We seek the share of Se replaced by Te at which the formation energy of In6Se5S (Cm) reaches -0.32 eV/atom within 0.01 eV/atom, using calculations with PBE+D3(BJ) in GPAW. Runs exist for 0, 40, 60, 80 and 100 % and for no other setting.

We start at 80 %, which gives -0.34 eV/atom. Too low, but with one run the direction is unknown. A second run at 40 % gives -0.42 eV/atom. Reversing direction, the run at 100 % gives -0.31 eV/atom, as the last step had moved away from the target. The target of -0.32 eV/atom is thus met within tolerance, after three runs. An interpolation between the runs puts exactly -0.32 eV/atom at about 93.3 %.

Below, each run is listed in the order in which it was carried out.

```
share replaced (%),formation energy (eV/atom)
80,-0.34
40,-0.42
100,-0.31
```